**How the strain along [0001] under uniaxial stress can bring Al2O3 (R-3) to a wanted minimum direct gap**

To find out at which strain along [0001] under uniaxial stress the minimum direct gap of Al2O3 (R-3) equals 5.684 eV to within 0.008 eV, a series of PBEsol calculations was run in VASP. Only the settings -1, 0, +1 and +2 % were available for the runs.

Starting at 0 %, the calculation returns 5.840 eV. This value is higher than the target, and to find out which way to go a second run was made at +1 %, which gives 5.770 eV.

A straight line through the last two runs reaches the target at about +2.2 %, so the next run was made at the nearest available setting, +2 %, which gives 5.689 eV. This value is sufficiently close to the target, and so no further runs were needed.